Selecting from crystals of space group P4/mmm by Fermi velocity

Sought here is a crystal among 10 crystals of space group P4/mmm with a Fermi velocity of 9.694 ×10⁵ m/s, within 0.300 ×10⁵ m/s. Values come from LDA in GPAW, one candidate at a time. Relaxation of the structures had been done with PBE ahead of these runs. For guidance, the known mean atomic mass of each candidate appears in the following table.

```
candidate,mean atomic mass (u)
CrMoN2,43.99
HfCrN2,64.62
ZrCrN2,42.81
TaVC2,63.98
TiCu,55.71
InCu,89.18
CoNiB2,34.81
Al2NiRh,53.89
TiCrN2,31.97
NbAlCo2,59.44
```

The choice is guided by earlier results for crystals of space group P4/mmm: where the mean atomic mass is higher, the Fermi velocity is mostly higher too. Starting with ZrCrN2 gives 5.339 ×10⁵ m/s. With the value too low, HfCrN2 is tried next for its higher mean atomic mass of 64.62 u. Result: 5.657 ×10⁵ m/s. Since the result falls short of the target, InCu follows, with a higher mean atomic mass of 89.18 u, and yields 11.205 ×10⁵ m/s. After three runs, the search ends with no crystal found. The rule behind the search, together with the results obtained, places the wanted mean atomic mass between 64.62 u and 89.18 u. None of the remaining untried candidates lies there. Closest: InCu, with 11.205 ×10⁵ m/s.